## How to find the pressure that gives BN (P6_3/mmc) a wanted minimum direct gap

At which pressure does the minimum direct gap of BN (P6_3/mmc) reach 4.43 eV, within 0.01 eV? We answer this with calculations using rev-vdW-DF2 in VASP. Runs are available at 0, 2, 4 and 8 GPa and at no other settings.

A first calculation at 0 GPa yields 4.56 eV. The value from the first run, made at the end of the range, is too high. The remaining settings all lie on one side, so 4 GPa comes next. It yields 4.36 eV. The straight line through our last two points crosses the target near 2.6 GPa. Running at 2 GPa, the closest setting, gives 4.43 eV. This is within the tolerance of the target, so the search ends here after three runs.